A series of PBE calculations with GPAW 26.7.0 was used to identify the strain along [001] under uniaxial stress at which the band gap of Zn3BeTe4 (Cm) comes to 1.553 eV, within 0.008 eV. Calculations are available only at the following settings: 0, +1, +2 and +3 %.

At 0 %, the calculation gives 1.594 eV. The first run used the extreme setting and returned a value that was too high. This left settings on a single side of it, of which +1 % was tried next. The result was 1.548 eV. The tolerance is thus satisfied, and the search terminates after two runs. The exact target of 1.553 eV corresponds, by interpolation between the runs, to about +0.89 %.